# Picking one of the crystals of three elements by its density

Which of 11 crystals of three elements has a density of 5.110 g/cm³, within 0.080 g/cm³? The density is calculated with MACE-MPA-0+D3(BJ) in MACE 0.3.16, one candidate at a time.

For every candidate the mean atomic mass is known in advance. It is given in the table below.

```
candidate,structure,mean atomic mass (u)
WMoSe6,Pmma,94
CuAsBr4,C2/m,76
Cu4P2O9,P-1,31
CaGeO3,R-3,32
Cd2HgS3,Imm2,87
YAlN2,I4_1/amd,36
SrSnO3,I4/mcm,51
MgCd3O4,Pm,53
Al2BP3,Imm2,26
NaNbO3,Amm2,33
HgCdSe2,Pmn2_1,118
```

Among crystals of three elements, a higher mean atomic mass has mostly gone with a higher density in earlier results. The search uses this to pick candidates. The first candidate is CaGeO3, with a density of 4.532 g/cm³. The value falls short, so the next choice is MgCd3O4, with a higher mean atomic mass of 53 u. It comes out at 5.768 g/cm³. A linear estimate through the last two points gives a mean atomic mass of about 42 u. The remaining crystal closest to that is YAlN2, at 36 u. It comes out at 5.085 g/cm³. This crystal is the one that was looked for, so the search stops here.